Selecting the biaxial strain in the (0001) plane for a given in-plane stress in GaN (wurtzite)

This section seeks the biaxial strain in the (0001) plane for which GaN (wurtzite) attains an in-plane stress of −3.247 GPa, allowing a deviation of 0.600 GPa. The in-plane stress is calculated with Stillinger-Weber using LAMMPS. Runs were possible at -1.5, -0.75, +0.75 and +1.5 % only, and the discussion below is confined to these settings.

At +0.75 %, the initial calculation yields a value of 3.048 GPa. At −0.75 %, the calculation gives −3.107 GPa. This setting was selected because the preceding value was too high and because more stretching needs more tensile stress. At −0.75 %, the calculation gives −3.107 GPa, which satisfies the target of −3.247 GPa. In total, two runs were required.